Among 9 crystals that contain yttrium, the workflow searches for one with an effective electron mass of 0.36 mₑ within 0.04 mₑ. The effective electron mass is obtained from vdW-DF calculations in SIESTA, one candidate at a time. The crystal structures used here were relaxed beforehand with PBEsol. The table below lists the band gap of each candidate, taken from earlier calculations.

| candidate | band gap (eV) |
|---|---|
| YVPb2O6 (Amm2) | 2.421 |
| YScAlInN4 (Pm) | 1.114 |
| YGa2BN4 (Pm) | 1.524 |
| LaLuY2O6 (Pm) | 4.142 |
| Y2Sc3Al2InN8 (Pm) | 0.837 |
| YAl2Ga5O12 (R3) | 3.222 |
| YSc2InN4 (Pmmm) | 0.773 |
| YNbPb2O6 (Amm2) | 2.975 |
| LuYO3 (P2/m) | 4.328 |

In earlier results for crystals that contain yttrium, the effective electron mass mostly rises with the band gap, so that a larger band gap goes with a larger effective electron mass. The candidates are chosen accordingly.

The search begins with YNbPb2O6, which gives 0.46 mₑ.

The last result exceeds the target, so YVPb2O6 is calculated next, with a smaller band gap of 2.421 eV. It gives 1.27 mₑ.

The result for YVPb2O6 moved away from the target, against the rule of thumb, so the band gap is not all that decides the outcome. The search continues. To bring the value down, the next candidate should have a smaller band gap. The choice is YSc2InN4, at 0.773 eV, which gives 0.31 mₑ.

From the last two points, a straight line predicts a band gap of roughly 0.859 eV. The nearest remaining crystal is Y2Sc3Al2InN8, with 0.837 eV. It yields 0.36 mₑ.

This value matches 0.36 mₑ within the tolerance, so this crystal is the one that was looked for.